For LiF (rock salt), the biaxial strain in the (111) plane was sought at which the mean nearest-neighbour distance equalled 1.9988 Å to within 0.0008 Å. The mean nearest-neighbour distance was calculated with PBEsol using Quantum ESPRESSO. No settings other than -0.5, 0, +0.5 and +1 % could be used for the runs.

The first run, at +1 %, gave 2.0099 Å. The current value was too high, and because stretching a crystal usually moves its atoms apart, the search turned to the side this implied. At 0 % the result was 1.9992 Å. As this was within the tolerance, the search stopped at that point.